## Finding the biaxial strain in the (001) plane that gives Li2O (antifluorite) the wanted volume per atom

The question is at which biaxial strain in the (001) plane the volume per atom of Li2O (antifluorite) reaches 8.35 Å³, within 0.03 Å³. We answer it with r2SCAN+D3(BJ) calculations in GPAW. Runs exist for 0, +1.2, +2.4 and +3.6 %. Those are the only settings we can pick from.

So first we try 0 %. That gives 8.02 Å³. The value so far is too low. We know that stretching a crystal usually gives it more volume, so the next setting should lie on the side that corrects this. That points to +1.2 %, which gives 8.18 Å³. Using a straight line through the two latest runs, we'd expect the target at about +2.5 %. We run the nearest setting, +2.4 %, and get 8.35 Å³. This result is within the tolerance, which ends the search.

To keep track, the table below lists every run so far in the order it was carried out.

| strain (%) | volume per atom (Å³) |
|---|---|
| 0 | 8.02 |
| 1.2 | 8.18 |
| 2.4 | 8.35 |